Which of 12 crystals of space group I-4m2 has an elastic constant C13 of 137.0 GPa, within 3.0 GPa? You calculate the elastic constant C13 for one candidate at a time with GFN1-xTB in tblite. The table below lists the mean nearest-neighbour distance of each candidate, taken from earlier calculations.

```json
[
  {"candidate": "Si4Ge5Pb", "mean nearest-neighbour distance (Å)": 2.4989},
  {"candidate": "In3AsP2", "mean nearest-neighbour distance (Å)": 2.5900},
  {"candidate": "TiSi4C5", "mean nearest-neighbour distance (Å)": 1.9240},
  {"candidate": "Al2GaAsP2", "mean nearest-neighbour distance (Å)": 2.3973},
  {"candidate": "Si2Ge3Sn", "mean nearest-neighbour distance (Å)": 2.4823},
  {"candidate": "TaSi4Ge5", "mean nearest-neighbour distance (Å)": 2.4396},
  {"candidate": "Ga5SbAs4", "mean nearest-neighbour distance (Å)": 2.5192},
  {"candidate": "NbSi4C5", "mean nearest-neighbour distance (Å)": 1.9410},
  {"candidate": "Ge4C", "mean nearest-neighbour distance (Å)": 2.2998},
  {"candidate": "Ga3AsP2", "mean nearest-neighbour distance (Å)": 2.4519},
  {"candidate": "Al3AsP2", "mean nearest-neighbour distance (Å)": 2.3928},
  {"candidate": "B3PN2", "mean nearest-neighbour distance (Å)": 1.6835}
]
```

Past results for crystals of space group I-4m2 guide the search. In these crystals a larger mean nearest-neighbour distance mostly means a lower elastic constant C13.

First you compute Ga3AsP2 and get 48.6 GPa. Too low, so you choose B3PN2, whose mean nearest-neighbour distance is smaller at 1.6835 Å. The calculation gives 151.3 GPa. The value is too high. Next is TiSi4C5, whose mean nearest-neighbour distance of 1.9240 Å is larger, and the result is 135.0 GPa. The value is close enough to 137.0 GPa, so this crystal is the answer.